Task: find the strain along [11-20] under uniaxial stress that gave Fe3Co4 (R-3m) a density of 9.85 g/cm³, to within 0.01 g/cm³. The calculations were done with LDA in the unnamed plane-wave code. The available settings were 0, +0.8, +1.6 and +2.4 %, and no calculations were made between or beyond them.

We began at 0 % and obtained 9.98 g/cm³. Given a value that was too high, and given that stretching a crystal usually lowers its density, the search moved to +0.8 %. The calculation returned 9.94 g/cm³. Drawing a straight line through the last two results, we estimated the target at about +2.60 %. We ran at +2.4 %, the nearest available setting, and obtained 9.85 g/cm³. The result was close enough to 9.85 g/cm³, within the tolerance, and the search stopped here.